This section searches 10 crystals that contain aluminium for a minimum direct gap of 2.31 eV within 0.10 eV, calculating one candidate at a time with LDA in Quantum ESPRESSO 7.5. All calculations use structures relaxed beforehand with PBEsol.

The mean atomic mass of each candidate is already known and is listed in the following table.

```json
[
  {"candidate": "YSc2AlN4", "structure": "Cm", "mean atomic mass (u)": 32.7},
  {"candidate": "AlIn2N3", "structure": "I-4m2", "mean atomic mass (u)": 49.8},
  {"candidate": "Al4InBN6", "structure": "P3m1", "mean atomic mass (u)": 26.5},
  {"candidate": "AlGaInN3", "structure": "P3m1", "mean atomic mass (u)": 42.3},
  {"candidate": "Li2AlGaO4", "structure": "C2/m", "mean atomic mass (u)": 21.8},
  {"candidate": "ZnAl2O4", "structure": "spinel", "mean atomic mass (u)": 26.2},
  {"candidate": "AlGaSbAs", "structure": "R3m", "mean atomic mass (u)": 73.3},
  {"candidate": "AlB3P4", "structure": "P-43m", "mean atomic mass (u)": 22.9},
  {"candidate": "AlGa2InAs4", "structure": "Pm", "mean atomic mass (u)": 72.6},
  {"candidate": "AlN", "structure": "Pa-3", "mean atomic mass (u)": 20.5}
]
```

Earlier results for crystals that contain aluminium show that those with a higher mean atomic mass mostly have a smaller minimum direct gap. This guides the choice of the next candidate. Starting with AlB3P4, one obtains 0.87 eV. Too low a result calls for a lower mean atomic mass. The candidate AlN, at 20.5 u, gives 2.25 eV. Since this crystal matches the target of 2.31 eV, the search concludes with it.